# Searching crystals that contain silicon for a chosen band gap

The task: find, among 11 crystals that contain silicon, a crystal whose band gap is 0.42 eV, within 0.07 eV. Each candidate gets its own GFN1-xTB calculation in tblite. From earlier calculations, each candidate has the following volume per atom:

| candidate | volume per atom (Å³) |
|---|---|
| Si7Ge3 (R3m) | 22.57 |
| Si4Ge (Cm) | 22.44 |
| Si3Ge4Pb (P3m1) | 25.12 |
| Si3PbC4 (Pmm2) | 12.45 |
| Si2GeC5 (Cm) | 9.90 |
| HfSi3C4 (Amm2) | 12.46 |
| HfSi4C5 (Cm) | 12.17 |
| LiHgSi12 (P6/mmm) | 31.68 |
| Si3Ge2PbC2 (Cmm2) | 17.28 |
| SiGe7 (Pmm2) | 24.04 |
| Si6Ge3Sn2C5 (P3m1) | 15.39 |

Among crystals that contain silicon, a larger volume per atom mostly goes with a smaller band gap, according to earlier results. This guides our next pick.

We start with LiHgSi12, whose band gap comes out at 0.00 eV. That is too low, so we turn to a crystal with a smaller volume per atom: Si3Ge4Pb, with 25.12 Å³. It gives 0.00 eV. The value is too low. Next comes Si4Ge, whose volume per atom of 22.44 Å³ is smaller, and it gives 0.40 eV. That value matches the target, 0.42 eV, and the search ends after three runs.